Tuning the mean nearest-neighbour distance of SiGeO4 (P2) through the share of Ge replaced by Zr

We ask at which share of Ge replaced by Zr the mean nearest-neighbour distance of SiGeO4 (P2) reaches 1.6582 Å within 0.0030 Å, and answer this with PBEsol calculations in the unnamed code. We compute this quantity only at 0, 33.3, 66.7 and 100 %.

A first calculation at 66.7 % gives 1.6839 Å. Being too high, this result needs a second run to indicate the direction. At 33.3 %, we obtain 1.6692 Å. A straight line through the last two runs reaches the target at about 8 %. The nearest available setting, 0 %, gives 1.6602 Å. The result meets the tolerance, and no further runs are needed.